For PtWSe2S2 (C2/m), the pressure is varied until the lattice parameter c is 6.437 Å within 0.001 Å. Each run is an rVV10 calculation in the unnamed code. Calculations are available at 0, 1, 2 and 3 GPa and at no other settings.

Run one is at 0 GPa and gives 6.443 Å. Current result too high, and pressure usually shortens the lattice parameters, so the search moves to 2 GPa. Result: 6.429 Å. A straight line through the last two runs reaches the target at about 0.9 GPa. The nearest available setting is 1 GPa, which gives 6.437 Å. Close enough to 6.437 Å, and the search stops here.